Which of 12 crystals that contain indium has an effective hole mass of 0.707 mₑ, within 0.020 mₑ? The effective hole mass is calculated with WC in FLEUR MaX-R8.1, one candidate at a time. Before these calculations, each structure was relaxed with PBEsol. For each candidate, the minimum direct gap from earlier calculations is:

```
candidate          minimum direct gap (eV)
Sc5InN6 (P2/m)                         0.5
ScGa2InO6 (P-3m1)                      2.3
GaIn3P4 (P-43m)                        0.7
YSc2InN4 (I-4m2)                       0.7
YAlInN3 (P3m1)                         1.9
InAlN2 (R3m)                           0.8
AlGaInP3 (Imm2)                        1.4
GaInP2 (R3m)                           0.6
RbInSe2 (R-3m)                         1.2
InBN2 (P-4m2)                          0.8
Sc2InN3 (P-3m1)                        2.1
AlInAs2 (R3m)                          0.5
```

For crystals that contain indium, earlier results link a larger minimum direct gap to a larger effective hole mass in most cases. The choice follows this rule.

The first candidate is GaIn3P4, with an effective hole mass of 0.141 mₑ. The result lies below the target, so AlGaInP3 is tried next, as its minimum direct gap is larger (1.4 eV). It gives 0.230 mₑ. The value lies below the target, so YAlInN3 is chosen for its larger minimum direct gap, 1.9 eV. It yields 0.717 mₑ. This is within the tolerance, and the search stops at this crystal after three runs.